Among 13 crystals that contain gallium, one is sought whose bulk modulus equals 55.08 GPa within 6.00 GPa. The candidates are calculated one after the other with SevenNet-l3i5 in SevenNet 0.13.0.

The formation energy of each candidate is known from earlier calculations and is listed below.

| candidate | formation energy (eV/atom) |
|---|---|
| AlGaPN (Pmc2_1) | -0.5403 |
| Zr2GaNi8Ag (R3m) | -0.4181 |
| NbMnGaCo (F-43m) | -0.2703 |
| AlGaInN3 (P3m1) | -0.5362 |
| Ga3InSb4 (P-43m) | -0.1258 |
| ScAl2GaO6 (R32) | -2.7949 |
| ScGaCuO4 (R3m) | -2.0067 |
| Al2Ga3InP6 (Pm) | -0.4603 |
| HfGa2Cu2SnO8 (Imm2) | -1.6043 |
| YSc2GaN4 (I4/mmm) | -1.3514 |
| ScGaInN3 (P3m1) | -0.5199 |
| YGaTl (P-62m) | -0.4093 |
| GaNi3 (Cu3Au type) | -0.3074 |

The choice is guided by earlier results for crystals that contain gallium: where the formation energy is higher, the bulk modulus mostly takes a smaller value.

1. Starting with GaNi3, the calculated bulk modulus is 187.57 GPa.
2. To lower the result, the search moves to a higher formation energy: Ga3InSb4, with -0.1258 eV/atom, gives 29.37 GPa.
3. The last two results, joined by a straight line, point to a formation energy of about -0.1553 eV/atom. The nearest candidate left is NbMnGaCo (-0.2703 eV/atom), which gives 135.94 GPa.

Since the required formation energy should lie between -0.2703 eV/atom and -0.1258 eV/atom, as the results and the guiding rule indicate, and since no untried candidate has a formation energy in that interval, the search closes without a result. The closest value found was Ga3InSb4's, 29.37 GPa.